Using r2SCAN in the unnamed plane-wave code, we look for the biaxial strain in the (0001) plane that brings the basal-plane Drude plasma energy of YB2 (P6/mmm) to 5.56 eV, within 0.03 eV. The runs can only be made at the following settings: -3.6, -2.4, -1.2 and 0 %.

At −2.4 %, the first run gives a value of 5.76 eV.

That is too high. To find out which way to move, a second run at −1.2 % is needed. It gives 5.56 eV.

With this result close enough to 5.56 eV, the search ends after two runs.